**Choice of biaxial strain in the (001) plane for a target in-plane stress of ScInN2 (P-4m2)**

Runs with PBEsol in VASP determine at which biaxial strain in the (001) plane the in-plane stress of ScInN2 (P-4m2) comes to 1.19 GPa, within 0.10 GPa. Only the settings -1, -0.5, +0.5 and +1 % are accessible to the calculations.

A first run at +0.5 % gives 0.62 GPa. The current value is too low, and more stretching needs more tensile stress. The search therefore moves to +1 %, which yields 1.20 GPa. The result meets the target of 1.19 GPa within tolerance, so the search stops here, after two runs.